A substitution energy to order: choosing from aluminium-doped crystals

The task: find among 9 aluminium-doped crystals one whose substitution energy is 2.0 eV, within 0.1 eV. I worked through the candidates one at a time with PET-OMAD-S in UPET.

Earlier calculations already give the change in volume per atom of each candidate, and I have collected them in the table below.

| candidate | crystal structure | defect | change in volume (%) |
|---|---|---|---|
| BaCuSi2P3 | P2_1/m | Al-doped, cell of 28 atoms | 0.3 |
| Ti2GaN | P6_3/mmc | Al-doped, cell of 32 atoms | 0.2 |
| Si5Sn3 | P1 | Al-doped, cell of 32 atoms | 0.4 |
| WMoSi4 | P2_1/m | Al-doped, cell of 24 atoms | 0.7 |
| GaInAu | half-Heusler | Al-doped, cell of 24 atoms | -1.8 |
| W2B | I4/mcm | Al-doped, cell of 24 atoms | 2.9 |
| Si | Ia-3 | Al-doped, cell of 32 atoms | 0.4 |
| Si4Ge5Sn | R3m | Al-doped, cell of 30 atoms | 0.6 |
| Cd2SnSeS2 | I4mm | Al-doped, cell of 30 atoms | -1.8 |

Among aluminium-doped crystals, earlier results suggest that a larger change in volume per atom mostly goes with a higher substitution energy. That gave me a way to choose.

The search opens with Al-doped WMoSi4, whose substitution energy turns out to be 0.2 eV. The result is below the target, so I picked Al-doped W2B, whose change in volume per atom is larger at 2.9 %. It gives 2.0 eV. This is the crystal I was looking for, and the search ends after two runs.